At which biaxial strain in the (11-20) plane does the volume per atom of LiCo6P4 (P-6m2) reach 10.551 Å³, within 0.020 Å³? We answer this with PET-OMAD-S calculations in UPET. Only -3, -2, -1 and 0 % can be chosen as settings for a run.

The first run, at 0 %, gives 10.822 Å³.

So far the result is too high. We know that stretching a crystal usually gives it more volume, and this tells us which side to move to. The next setting is -2 %, and it gives 10.563 Å³.

This matches the target of 10.551 Å³ within the tolerance, so the search stops after two runs.